The lattice parameter b of Pb4Te2SeS (Pmm2) is to be brought to 6.276 Å, with a tolerance of 0.040 Å, by varying the share of Pb replaced by Ge. All values are obtained from SevenNet-l3i5 calculations in SevenNet. It is assumed that runs are possible at 0, 25, 50, 75 and 100 % and at no other settings.

The search is begun at 0 %, where 6.381 Å is found. The first run was made at the extreme setting, and the value obtained is too high. Only settings on one side remain, so 50 % is taken next. It gives 6.048 Å. A straight line through the last two runs reaches the target at about 16 %. The nearest available setting is 25 %, which gives 6.196 Å. The target of 6.276 Å cannot be met with the available settings. It falls between the results for the adjacent settings 0 % and 25 %, neither of which is close enough. The setting 25 % is the nearest, with 6.196 Å. By straight-line interpolation, the target would be reached at about 14 %.